Target: a formation energy of -1.8165 eV/atom, give or take 0.0900 eV/atom. Candidates: 14 crystals of three elements. Method: SevenNet-0 in SevenNet, one crystal per run. Known mean nearest-neighbour distances of the candidates, from earlier calculations:

```
candidate  structure  mean nearest-neighbour distance (Å)
CaPd2As2      I4/mmm                                 2.68
CrMoC2          R-3m                                 2.11
AlGa3P4          R3m                                 2.38
GaIn3Sb4       Pm-3m                                 3.03
CdCuF4        I4/mcm                                 1.99
NiCu3Pt2          Cm                                 2.54
Sn6Te5Se        C2/m                                 3.11
MgSiAs2        I-42d                                 2.45
MnFe2Co         P3m1                                 2.42
TaNO            C2/m                                 1.96
LiHF2           R-3m                                 1.38
Ag2BiSb        P-6m2                                 2.87
NbFe6Sn6      P6/mmm                                 2.71
BaSnO3          R-3c                                 2.27
```

The choice is guided by earlier results for crystals of three elements, in which a larger mean nearest-neighbour distance mostly meant a higher formation energy.

First candidate: Sn6Te5Se. Its formation energy comes out at -0.3417 eV/atom. Above target. Next is AlGa3P4, with a smaller mean nearest-neighbour distance of 2.38 Å. Result: -0.4819 eV/atom. The result is above the target, so we move to a smaller mean nearest-neighbour distance. TaNO has 1.96 Å and gives -1.9504 eV/atom. Join the last two results with a straight line and the target falls at a mean nearest-neighbour distance near 2.00 Å. We take CdCuF4, with 1.99 Å, and get -1.8372 eV/atom. This is the crystal that was sought, with a value matching -1.8165 eV/atom.